Target: a transverse strain of -0.44 % for ZnIn2O4 (spinel), within 0.06 %. The setting varied is strain along [110] under uniaxial stress, and each run uses PBEsol in VASP. Calculations are restricted to -2, -1, +1 and +2 %, with no values in between.

The search starts at +1 %, which gives -0.32 %. So far the value is too high. It is known that a crystal that is stretched in one direction usually shrinks across it. Accordingly, +2 % is tried next and gives -0.63 %. Neither +1 % nor +2 %, adjacent among the available settings, lands within the tolerance of the target value, though -0.44 % lies between their results. Closest: +1 %, giving -0.32 %. Interpolating linearly gives roughly +1.4 %.